**Setting the pressure to hit a target Fermi velocity for ZnPbS2 (P4mm)**

The question was which pressure brings the Fermi velocity of ZnPbS2 (P4mm) to 5.08 ×10⁵ m/s, give or take 0.01 ×10⁵ m/s. I answered it with LDA runs in PySCF 2.15.1. The structures were relaxed with rev-vdW-DF2 before these calculations. The calculations can only be done at 0, 1, 2, 3 and 4 GPa, so those are the values to pick from.

First I tried 0 GPa. The result was 4.89 ×10⁵ m/s. My first run was at an end of the range. The value came out too low. That leaves settings on one side only, so I moved to 1 GPa. It gives 4.98 ×10⁵ m/s. From the last two runs, a linear estimate gives roughly 2.1 GPa. So I ran 2 GPa, the nearest setting. That gave 5.04 ×10⁵ m/s. A straight line through the two latest results hits the target near 2.7 GPa. The nearest setting is 3 GPa, and there the result was 5.08 ×10⁵ m/s. This lies within the tolerance of the target. The search took four runs.

All runs are in the table below, first to last.

| pressure (GPa) | mean Fermi velocity (×10⁵ m/s) |
|---|---|
| 0 | 4.89 |
| 1 | 4.98 |
| 2 | 5.04 |
| 3 | 5.08 |